We ask at which pressure the mean nearest-neighbour distance of Ag6AsPO8 (P23) reaches 1.857 Å, within 0.003 Å, and answer with PBEsol calculations in Quantum ESPRESSO. Runs are available at 0, 4, 8, 12 and 16 GPa and at no other setting, so the answer must be one of these.

At 0 GPa, our first run yields 1.900 Å. The last value is too high, and pressure usually brings the atoms closer together. So we step to 4 GPa, where the calculation returns 1.883 Å.

The direction is right and the step too short, so we continue to 8 GPa and obtain 1.869 Å. The last two runs, joined by a straight line, put the target at about 11.4 GPa. We take 12 GPa as the nearest setting and find 1.856 Å. This result meets the target within the tolerance, and the search ends.